At which share of Al replaced by Sn does the distance to the site's neighbours of AlCu (C2/m) reach 2.68 Å, within 0.01 Å? We answer this with PBEsol calculations in the unnamed plane-wave code. Only 0, 6.67, 10 and 20 % can be chosen as settings for a run.

The starting run at 10 % comes out at 2.78 Å. The value is above the target, but one run does not show the direction. So we try 20 %, which gives 2.80 Å. That moved us away from the target. The next run is at 0 %, on the other side, and gives 2.68 Å. That is within the tolerance, and the search ends here.